## Share of Al replaced by B as a control on the lattice parameter a of Al6P5N (P31m)

For Al6P5N (P31m), we search for the share of Al replaced by B that yields a lattice parameter a of 5.704 Å within 0.060 Å, running PET-MAD-S 1.6 calculations in UPET 0.3.1. Only the settings 0, 33.3, 66.7, 83.3 and 100 % enter the calculations, so the answer must come from among them.

Starting at 83.3 %, we find 5.521 Å. This is too low, and a single run does not show which way to go, so a second run follows at 66.7 %. It gives 5.709 Å. With this result inside the tolerance, the search concludes. Between the runs, an interpolation places the exact value of 5.704 Å at about 67.1 %.